Search for a target transverse speed of sound among crystals of space group P-43m

Which of 10 crystals of space group P-43m has a transverse speed of sound of 0.7 km/s, within 0.1 km/s? To answer this, the transverse speed of sound is computed with CHGNet 0.3.0, using the chgnet package, for one candidate at a time.

The mean atomic mass of each candidate is already known and is listed in the table below.

```
candidate  mean atomic mass (u)
Ga3InAs4                     78
ZnCd3Se4                     90
Al3InP4                      40
ZnCd3Te4                    114
SiGe3C4                      37
Ga4Sb3As                     90
ZnCd3S4                      66
Ge7Sn                        78
Si3GeC4                      26
Ga4As3N                      65
```

The choice is guided by earlier results for crystals of space group P-43m, in which a higher mean atomic mass was mostly accompanied by a lower transverse speed of sound.

The first candidate is ZnCd3S4, whose transverse speed of sound comes out as 1.6 km/s.

This is too high, so the next candidate should have a higher mean atomic mass: ZnCd3Se4, with 90 u. It gives 1.0 km/s.

The result lies above the target, so the search turns to ZnCd3Te4, whose mean atomic mass of 114 u is higher. Its calculated value is 0.7 km/s.

Since this result is within the tolerance of the target value, the search among the candidates is complete.